# Screening crystals that contain bismuth by minimum direct gap

This part looks for a crystal among 9 crystals that contain bismuth whose minimum direct gap is 0.89 eV, with a tolerance of 0.09 eV. Candidates are calculated one after the other with AM05, using VASP. For the relaxation of the crystal structures, PBEsol was used, a different method from the one behind these values.

For every candidate, the mean atomic mass is already available, as shown below.

| candidate | mean atomic mass (u) |
|---|---|
| LiSn2BiO6 (R3) | 54.93 |
| K2NaBiF6 (P4/mmm) | 42.42 |
| KZr2BiO6 (P4/mmm) | 52.65 |
| AlBiO3 (R3c) | 56.79 |
| KLiBi2O6 (R32) | 56.00 |
| TaBiO4 (P-4m2) | 75.65 |
| LiHf2BiO6 (R3) | 66.89 |
| Sr2NbBiO6 (I4/m) | 57.31 |
| LiZr2BiO6 (R3) | 49.44 |

Earlier results for crystals that contain bismuth show that those with a higher mean atomic mass mostly have a lower value of the minimum direct gap. This was used to guide the choice of candidates.

The search starts with KLiBi2O6, which gives 0.29 eV. The result lies below the target, so LiZr2BiO6 is tried next, as its mean atomic mass is lower (49.44 u). It gives 3.19 eV. The last two results give a straight line. The target lies at a mean atomic mass of about 54.64 u. Of the candidates left, LiSn2BiO6 is closest (54.93 u). It gives 2.73 eV. Taking the results so far together with the rule that guided the search, the crystal we were looking for should have a mean atomic mass between 54.93 u and 56.00 u. None of the remaining candidates falls in that range, so the search ends here without a match. The closest result was that of KLiBi2O6, at 0.29 eV.